Pressure as a means of setting the volume per atom of W2Te3Se (P-3m1)

This study identifies, by calculation, the pressure required for the volume per atom of W2Te3Se (P-3m1) to equal 23.14 Å³ within 0.09 Å³. All runs use r2SCAN+D3(BJ) as implemented in the unnamed plane-wave code. The settings considered here are limited to 0, 1, 2 and 4 GPa.

The search begins at 0 GPa, where the value is 24.16 Å³.

The present value is too high. Because pressure lowers the volume per atom, the appropriate next setting is 2 GPa, and this yields 23.15 Å³. This value meets the target within the tolerance, and no further calculations are required.